Finding the strain along [001] under uniaxial stress that sets the band gap of ScGaIn2N4 (Cmmm)

This search finds the strain along [001] under uniaxial stress for which the band gap of ScGaIn2N4 (Cmmm) equals 0.52 eV within 0.01 eV. Calculations: PBE, VASP. The search is limited to 0, +0.75, +1.5 and +2.25 %. Runs at other settings are not possible.

A first calculation at +0.75 % returns 0.48 eV.

The result is below the target. A single run cannot tell the direction, so the next one is at 0 %. It gives 0.52 eV.

This is within the tolerance, so the search ends.